The aim is to find, among 10 crystals that contain lanthanum, a crystal whose formation energy is −0.8683 eV/atom to within 0.1000 eV/atom. Candidates were calculated one after another using PBEsol in the unnamed plane-wave code. Earlier calculations provide the volume per atom for every candidate, as given in the following table.

| candidate | structure | volume per atom (Å³) |
|---|---|---|
| LaNbPb2S2O4 | Pmm2 | 20.71 |
| La2ZnSiO6 | R-3 | 11.12 |
| La3Sc | Imm2 | 31.64 |
| LaNbO4 | P2/c | 13.51 |
| KLaScTaO6 | P4mm | 13.11 |
| LaPtSb | P-6m2 | 24.68 |
| La4Sn3PbO4 | I4mm | 22.88 |
| La2LuScO6 | Pm | 16.00 |
| LaSc2N3 | P-3m1 | 13.21 |
| LaAgSeO | P3m1 | 22.85 |

Among crystals that contain lanthanum, a larger volume per atom has in earlier results mostly gone together with a higher formation energy, and the search makes use of this.

1. The value obtained for LaAgSeO, the starting candidate, is −1.6576 eV/atom.
2. The value lies below the target. LaPtSb, whose volume per atom is larger at 24.68 Å³, is therefore calculated next and gives −1.1560 eV/atom.
3. As the result falls short of the target, the search moves to a larger volume per atom. The next candidate, La3Sc (31.64 Å³), yields 0.0680 eV/atom.

With three runs completed, the search is closed without a result. The wanted crystal is expected to have a volume per atom somewhere between 24.68 Å³ and 31.64 Å³, according to the results and the rule followed throughout, and no untried candidate meets this condition. The closest value was −1.1560 eV/atom, found for LaPtSb.